The question is at which biaxial strain in the (10-10) plane the volume per atom of Al3In2P5 (R3m) reaches 22.58 Å³, within 0.04 Å³. I approached it with r2SCAN calculations in VASP 6.6.1. Calculations can only be run at the following settings: -1.5, -0.75, 0, +0.75 and +1.5 %.

At 0 %, the calculation gives 22.49 Å³.

At this point the result is too low. It is known that stretching a crystal usually gives it more volume, so the search moves to +0.75 %. This gives 22.71 Å³. The search ends without a suitable setting. The target of 22.58 Å³ lies between the results for 0 % and +0.75 %, which are neighbouring settings, but neither result falls within the tolerance. The closer of the two is 0 %, with 22.49 Å³. A linear interpolation between the two results reaches the target at roughly +0.31 %.